## Looking through crystals of three elements for the required Young's modulus

I have 13 crystals of three elements to choose from, and I want one with a Young's modulus of 204.3 GPa within 7.0 GPa. I compute the Young's modulus for one candidate at a time, with MACE-MPA-0+D3(BJ) in MACE.

Here are the known values of the mean nearest-neighbour distance for the candidates, taken from earlier calculations.

```
candidate     structure  mean nearest-neighbour distance (Å)
BiSbTe3            P2/m                                3.056
RbNaS3           Cmc2_1                                2.490
TlCu7O4            P2/m                                1.911
LaLuS3           P2_1/m                                2.721
Ga2SbP           Pmc2_1                                2.439
La2GeBr2           R-3m                                3.065
ZrPtSn     half-Heusler                                2.748
Mg2ZnCl6           C2/m                                2.480
ScGaO3              R3c                                1.966
GaInP2             P3m1                                2.413
TaCuO3             R-3c                                2.006
Si7SnC8              Cm                                1.895
ZnH2O2            P-3m1                                1.206
```

For crystals of three elements, the Young's modulus is mostly lower where the mean nearest-neighbour distance is larger, according to earlier results. This guided my choice.

The first candidate is BiSbTe3, with a Young's modulus of 46.7 GPa. The value is below the target. I therefore chose TaCuO3, with its smaller mean nearest-neighbour distance of 2.006 Å, and got 188.7 GPa. From a linear estimate over the last two runs, the mean nearest-neighbour distance should be about 1.891 Å. The closest remaining candidate is Si7SnC8 at 1.895 Å, which gives 349.6 GPa. Since the result is too high, I moved to ScGaO3, whose mean nearest-neighbour distance is larger at 1.966 Å. The result is 205.4 GPa. This crystal meets the target of 204.3 GPa, and I stopped the search here.